Matching a required formation energy within crystals of space group P-3m1

Which of 9 crystals of space group P-3m1 has a formation energy of -0.5321 eV/atom, within 0.0500 eV/atom? We calculate the formation energy one candidate at a time with MACE-MPA-0 in MACE 0.3.16.

For each candidate, the mean nearest-neighbour distance is known from earlier calculations and is listed below.

| candidate | mean nearest-neighbour distance (Å) |
|---|---|
| Ga3Ni2 | 2.44 |
| Hf5NbC2N4 | 2.26 |
| Zr2TiS6 | 2.55 |
| Mg2HgO3 | 2.19 |
| AlCo2Si2 | 2.28 |
| ZrV2N3 | 2.11 |
| YSc5N6 | 2.29 |
| Pb3Se2S | 3.07 |
| Y3Ti2AlO9 | 2.04 |

Prior data on crystals of space group P-3m1 link a larger mean nearest-neighbour distance with a higher formation energy in most cases. This relation directs the search. Starting with Y3Ti2AlO9, we obtain a formation energy of -3.1841 eV/atom. The result falls short of the target. We turn to Pb3Se2S, whose mean nearest-neighbour distance is larger at 3.07 Å, and obtain -0.5642 eV/atom. This is the crystal sought, and the search ends after two runs.